The question here is which of 14 crystals of space group Pmmm has a shear modulus of 41.24 GPa, within 3.00 GPa. The shear modulus is calculated with PET-OMat-S in UPET, one candidate at a time.

We begin from the volume per atom of each candidate, known from earlier calculations and shown in the table below.

| candidate | volume per atom (Å³) |
|---|---|
| Ni3Au | 12.6 |
| MnFePdPt | 14.4 |
| TiAlCoIr | 13.7 |
| Ti3NbSi2Ge2 | 15.8 |
| Fe3Co3Ni2 | 11.2 |
| Fe2PdRu | 13.1 |
| Mn3Co2Ni7 | 11.2 |
| CsSnI2Cl | 44.1 |
| Mn2CoNi | 10.6 |
| Ti3TaSi4 | 15.0 |
| CoNiPdRu | 12.8 |
| LaYRu6Si4 | 16.5 |
| VCr3N4 | 8.8 |
| TaIrO4 | 11.5 |

Since earlier results for crystals of space group Pmmm show that a larger volume per atom mostly goes with a lower shear modulus, this trend serves as a guide in the search.

For TiAlCoIr, the first candidate, the result is 80.03 GPa. The value lies above the target, so the next candidate should have a larger volume per atom. We choose Ti3NbSi2Ge2 (15.8 Å³) and obtain 41.12 GPa. This is the crystal that was sought, so the search ends here.